Determination of the share of Br replaced by I at which CsKAgBiBr6 (F-43m) attains a specified formation energy

Which share of Br replaced by I gives CsKAgBiBr6 (F-43m) a formation energy of -1.0164 eV/atom, to a tolerance of 0.0100 eV/atom? Runs with PBEsol in VASP settle the question. The available runs are limited to the settings 0, 33.3, 66.7, 83.3 and 100 %.

The first calculation, at 100 %, yields -0.9877 eV/atom. At the extreme setting used first, the value was too high. This leaves only the settings on one side to be tried. The run at 83.3 % gives -1.0212 eV/atom.

This falls within the tolerance of the target, so the search ends. By interpolation between runs, the setting for exactly -1.0164 eV/atom is roughly 85.7 %.